Using PET-MAD-S 1.6 in UPET 0.3.1, we look for the pressure that brings the mean nearest-neighbour distance of HfTi3O8 (C222) to 1.9048 Å, allowing a tolerance of 0.0020 Å. It should be kept in mind that the calculations were restricted to 0, 4, 8, 12 and 16 GPa.

The search opens with a run at 0 GPa, which gives 1.9416 Å. The current value is too high, and the physics offers a clear guide here: pressure usually brings the atoms closer together. Following this, the search turns to 8 GPa, where the value is 1.9204 Å. The last step went in the right direction but not far enough, so the next run goes further, to 12 GPa. It gives 1.9117 Å. A linear estimate from the last two results places the target near 15.2 GPa. We therefore run at 16 GPa, the closest available setting, and obtain 1.9040 Å. This meets the target of 1.9048 Å within the tolerance, which concludes the search after four runs.